## The density of Mg2Pt3O8 (R-3m) as a function of biaxial strain in the (10-10) plane

For Mg2Pt3O8 (R-3m), the biaxial strain in the (10-10) plane is sought at which the density equals 7.99 g/cm³ to within 0.01 g/cm³. The calculations employ MACE-MPA-0 and were run in MACE. It should be noted that results can be obtained only at 0, +1, +2 and +3 %.

The initial run was made at 0 % and produced 8.09 g/cm³.
It is established that stretching a crystal usually lowers its density. Given that the value so far is too high, the next setting to examine is +2 %, and its result is 7.89 g/cm³.
On a straight-line estimate through the last two results, the target lies at about +1.0 %. The next run was therefore made at +1 %, the nearest possible setting, and gave 7.99 g/cm³.
The result is within the tolerance, so no further runs are required.